A minimum direct gap of 5.52 eV, within 0.10 eV, is looked for among 12 crystals that contain nitrogen. Candidates are calculated singly with WC in PySCF. All structures had been relaxed beforehand, with PBEsol. For each candidate, the mean atomic mass is known beforehand. These values are listed here.

| candidate | structure | mean atomic mass (u) |
|---|---|---|
| Sc3AlN4 | P-43m | 27.23 |
| Ga2B2PN3 | P3m1 | 29.26 |
| GaN | wurtzite | 41.87 |
| YAl3N4 | P-43m | 28.23 |
| ScGaN2 | P-4m2 | 35.67 |
| AlN | zinc blende | 20.49 |
| GaAl3N4 | P-43m | 25.84 |
| AlGaIn2N4 | P-42m | 47.80 |
| ScAl3N4 | P-43m | 22.74 |
| AlN | rock salt | 20.49 |
| AlN | wurtzite | 20.49 |
| GaAl3N4 | Pm | 25.84 |

Previous calculations on crystals that contain nitrogen mostly show a smaller minimum direct gap for those with a higher mean atomic mass. The search was guided accordingly.

The first candidate is ScGaN2, for which 2.73 eV is obtained. The result is below the target. AlN (rock salt), whose mean atomic mass is lower (20.49 u), is calculated next, and 5.50 eV is obtained. The search is complete at this point. The crystal sought is this one, found after two runs.